Question: which of 10 crystals of two elements has an elastic constant C11 of 523.42 GPa, within 10.00 GPa? We calculate the elastic constant C11 with PET-OMat-S in UPET, one candidate at a time.

For every candidate, the volume per atom is available from earlier calculations. They are listed below.

| candidate | structure | volume per atom (Å³) |
|---|---|---|
| SnSe | P4_2/mmc | 31.17 |
| ZrO2 | fluorite | 11.17 |
| Mg5In3 | P3m1 | 24.30 |
| Al5Mo | R32 | 15.42 |
| Cu2Ag | cubic Laves | 13.96 |
| In2Cu | antifluorite | 21.54 |
| Cu2Br3 | R-3c | 22.05 |
| GeSn | P3m1 | 30.19 |
| MnCu3 | P4/mmm | 12.33 |
| CuRh | WC type | 13.21 |

The choice is guided by earlier results for crystals of two elements, in which a larger volume per atom mostly meant a lower elastic constant C11.

The first crystal calculated is MnCu3. Result: 156.72 GPa. Since that is too low, we pick a crystal with a smaller volume per atom, namely ZrO2 at 11.17 Å³. It gives 519.01 GPa. This crystal meets the condition, and the search ends here.